## Screening of films with (11-20) faces by ionisation energy

Target for this search: an ionisation energy of 4.76 eV, within 0.07 eV, among 13 films with (11-20) faces. The candidates are calculated one by one with rSCAN in GPAW. Structural relaxation was carried out separately, with PBEsol, before the present calculations. The table below lists the band gap of the candidates, taken from previous calculations.

| candidate | crystal structure | film | band gap (eV) |
|---|---|---|---|
| SiGe(11-20) | R-3m | 7.9 Å, H-capped | 1.4 |
| AlP(11-20) | wurtzite | 11.6 Å | 2.1 |
| Zn3Te2S(11-20) | P3m1 | 4.1 Å | 3.0 |
| BeGeAs2(11-20) | P3m1 | 9.5 Å | 0.6 |
| VInC2(11-20) | R3m | 10.2 Å | 0.4 |
| CsNbF6(11-20) | R-3 | 12.0 Å | 6.0 |
| GaP(11-20) | wurtzite | 3.8 Å | 2.2 |
| GeTe(11-20) | R3m | 10.4 Å | 0.6 |
| AlWN2(11-20) | P3m1 | 5.9 Å | 0.5 |
| GaInP2(11-20) | R3m | 8.0 Å | 1.6 |
| InCuTeS(11-20) | R3m | 4.2 Å | 1.4 |
| Ge(11-20) | P6_3/mmc | 10.0 Å, H-capped | 1.3 |
| Si2Ge(11-20) | P3m1 | 5.9 Å, H-capped | 1.7 |

The choice is guided by a trend seen in earlier results for films with (11-20) faces: where the band gap is larger, the ionisation energy is mostly higher as well. The first calculation, for Si2Ge(11-20), yielded 4.96 eV. As the value is too high, the search moved to a smaller band gap, choosing SiGe(11-20) (1.4 eV). The calculation gave 4.79 eV. This identifies the crystal in question, and no further candidates were examined.